Calculations with PET-OMat-S in UPET were used to find at which share of Nb replaced by Ta the Debye temperature of Nb4CN (P2_1/m) came to 375 K, within 4 K. No runs were possible at settings other than 12.5, 62.5, 87.5 and 100 %.

The first calculation was done at 62.5 % and gave 395 K.

The value exceeded the target, and one run alone gave no direction. A run at 87.5 % followed and gave 377 K. The result matched the target of 375 K within the tolerance, and no further runs were made.